Selecting one of the films that contain sulfur by its ionisation energy

Calculations with WC in SIESTA search 12 films that contain sulfur for an ionisation energy of 5.98 eV, within 0.10 eV. One candidate is calculated at a time.

For each candidate, the mean nearest-neighbour distance was calculated earlier. These values appear below.

| candidate | crystal structure | film | mean nearest-neighbour distance (Å) |
|---|---|---|---|
| CdS(110) | zinc blende | 12.4 Å | 2.493 |
| CsRbS(111) | – | 9 Å, Cs at the surface | 3.335 |
| HgS(10-10) | wurtzite | 10.8 Å | 2.504 |
| ZnCu2GeSe2S2(110) | Pmn2_1 | 10.0 Å | 2.288 |
| Rb2S(111) | – | 9 Å, Rb at the surface | 3.313 |
| PbS(001) | rock salt | 12.0 Å | 2.783 |
| Cd4PbS5(010) | C2/m | 3.9 Å | 2.501 |
| SnS(110) | Pnma | 3.8 Å | 2.654 |
| SnS2(110) | I-42d | 11.7 Å | 2.394 |
| Mg2Zn2SeS3(11-20) | P3m1 | 9.8 Å | 2.367 |
| CuInS2(110) | I-42d | 7.9 Å | 2.306 |
| Ge4SnTe4S(11-20) | R3m | 4.2 Å | 2.708 |

For films that contain sulfur, earlier results link a larger mean nearest-neighbour distance with a lower ionisation energy in most cases. The choice of the next candidate followed this rule.

The search begins with PbS(001), which gives 4.46 eV.

The value is too low. The search moves to a smaller mean nearest-neighbour distance. Mg2Zn2SeS3(11-20), with 2.367 Å, gives 5.92 eV.

This is the crystal that was looked for. No further crystals were checked.